### AlInO3 (R32): setting the band gap with the share of Al replaced by Ga

At what share of Al replaced by Ga does the band gap of AlInO3 (R32) come to 1.434 eV, within 0.050 eV? Calculations with PBE in Quantum ESPRESSO answer this. The available settings are limited to 0, 25, 50, 75 and 100 %.

The first calculation is done at 75 %. It comes out at 1.629 eV. Too high so far. To see which way the value moves, we make a second run at 25 %, which gives 2.084 eV. A linear estimate from the last two runs points to about 96 %. The nearest setting we can use is 100 %, and it gives 1.407 eV. The result falls within the tolerance, so the search is finished after three runs.